We want the biaxial strain in the (110) plane at which Rb2CaH4 (I4/mmm) has a volume per atom of 20.23 Å³, within 0.04 Å³. To find it, runs are made with PBEsol in VASP. Runs are possible at -3, -2, -1 and 0 % and at no other settings.

Starting at 0 %, we obtain 20.52 Å³. As things stand the result is too high. We know that stretching a crystal usually gives it more volume, and this points towards -1 %. That setting gives 20.22 Å³. Since this is close enough to 20.23 Å³, the search ends at this point. An interpolation between the runs puts the point of exactly 20.23 Å³ at roughly -0.97 %.